Among 9 crystals of two elements, a crystal with a minimum direct gap of 6.1 eV, within 0.2 eV, is sought. Candidates are calculated one after another with r2SCAN, using GPAW. The geometries were not optimized with the present method. They had been relaxed with PBEsol in advance. The candidates are listed below together with their mean atomic mass, which is known in advance.

| candidate | mean atomic mass (u) |
|---|---|
| CuH (wurtzite) | 32.28 |
| HfO2 (I4_1/amd) | 70.16 |
| SiO2 (P6_3/mmc) | 20.03 |
| AlN (zinc blende) | 20.49 |
| CrSi2 (P6_222) | 36.06 |
| K3As (P6_3/mmc) | 48.05 |
| PbS (rock salt) | 119.63 |
| Ca2Si (antifluorite) | 36.08 |
| SiO2 (Cmcm) | 20.03 |

For crystals of two elements, the minimum direct gap is mostly smaller where the mean atomic mass is higher, according to earlier results. This relation informs the selection.

The first crystal taken up is CrSi2, and its minimum direct gap is found to be 0.8 eV.

Because the result lies below the target, the choice falls on a crystal with a lower mean atomic mass, namely SiO2 (P6_3/mmc) (20.03 u). The calculated value is 6.1 eV.

This lies within the tolerance, and the crystal is accordingly the one being looked for.